The density of states near the Fermi level of Ni3Si (Cu3Au type) is to be brought to 1.12 states/eV per atom, within 0.01 states/eV per atom, by choosing the thickness of a film with (111) faces. The calculations use VASP with PBEsol. Calculations can be done at 4, 6, 8 and 10 Å and at no other setting.

Starting at 6 Å, the result is 1.01 states/eV per atom. The value is too low. Since a single run does not show the direction, a second one follows at 10 Å and gives 0.94 states/eV per atom.

Since the last step moved away from the target, the next run is at 4 Å, on the opposite side, and yields 1.12 states/eV per atom. With this value the target of 1.12 states/eV per atom is met, and no further run is needed.